The task: find the thickness of a hydrogen-capped film with (111) faces at which Ge (diamond) has an electron affinity of 4.12 eV, to within 0.01 eV. Each run is a PBEsol calculation in CP2K. The choice is limited to 6.6, 9.8, 13.1 and 16.4 Å, the only settings at which runs can be made.

Start with 6.6 Å: the result is 3.98 eV.
The first result, taken at an end of the range, was too low. That leaves settings on one side only, so we go on with 13.1 Å, which yields 4.10 eV.
Right direction, but not far enough. The next run, at 16.4 Å, gives 4.12 eV.
That is close enough to the target of 4.12 eV, and we are done after three runs.